For In3Ni2Cu3Pd4 (P3m1), the pressure is sought at which the lattice parameter c comes to 10.507 Å, within 0.010 Å. Each run is a calculation with r2SCAN in VASP 6.6.1. The set of settings at which calculations were possible is limited to 0, 3, 6 and 9 GPa.

A first run is made at 0 GPa, giving 10.692 Å. The value obtained so far is too high. Since pressure usually shortens the lattice parameters, the next run uses 3 GPa, which gives 10.623 Å. The last two results, joined by a straight line, indicate a setting of about 8.0 GPa. The next run uses the closest available value, 9 GPa, and gives 10.501 Å. The target is thus reached within the tolerance, and the search ends here.